We seek the share of Zn replaced by Cd at which ZnSe (zinc blende) has a linear thermal expansion coefficient at 300 K of 3.8 ×10⁻⁶/K, to within 0.2 ×10⁻⁶/K. The answer comes from PBEsol calculations run in VASP 6.6.1. Calculations are available only at 0, 25, 50, 75 and 100 %.

A first run at 0 % gives 7.3 ×10⁻⁶/K. The first run used an extreme setting, and its value was too high. Only settings on one side therefore remain. The next run uses 25 %. It gives 6.7 ×10⁻⁶/K. The value moved toward the target but did not reach it. A run further along, at 50 %, gives 5.8 ×10⁻⁶/K. The last change brought the value closer without reaching the target. A further step to 100 % gives 3.8 ×10⁻⁶/K. This result is within the tolerance. No further run is needed.